## Search among crystals that contain indium for a given effective hole mass

Target: an effective hole mass of 0.172 mₑ ± 0.040 mₑ. Candidates: 9 crystals that contain indium. Method: r2SCAN, VASP 6.6.1, one candidate per run. For each candidate, the minimum direct gap is already available from previous calculations, as follows.

| candidate | structure | minimum direct gap (eV) |
|---|---|---|
| InAgSe2 | I-42d | 0.4 |
| Ba3In2S3O3 | Imm2 | 1.4 |
| Y5InN6 | P2/m | 1.1 |
| ZnInSbTe | R3m | 0.6 |
| Sc2GaInS6 | R3 | 2.0 |
| YGaIn2N4 | Pm | 1.1 |
| AlInCu2O4 | P2/m | 1.5 |
| Ga5In2As7 | Cm | 0.5 |
| Al2InN3 | I-4m2 | 2.2 |

The choice is guided by earlier results for crystals that contain indium: in most of them, a larger minimum direct gap is accompanied by a larger effective hole mass.

YGaIn2N4 is calculated first, giving an effective hole mass of 1.925 mₑ. This is too high, so a crystal with a smaller minimum direct gap is taken next: InAgSe2, with 0.4 eV. It gives 0.152 mₑ. This is the crystal that was sought, and the search ends.